Calculations with PBE+D3(BJ) in GPAW are used to find the share of Zn replaced by Mg at which ZnSiN2 (R3m) has a volume per atom of 10.52 Å³, within 0.01 Å³. Calculations can be carried out at 0, 33.3, 66.7 and 100 % and at no other settings.

A first run is made at 66.7 % and gives 10.70 Å³. A second run at 33.3 % is needed, because the first value is too high and one run gives no direction. It yields 10.60 Å³.

A straight line through the last two runs reaches the target at about 7 %. The nearest available setting, 0 %, gives 10.53 Å³. With this, 10.52 Å³ is reached within the tolerance, and no further setting is tried.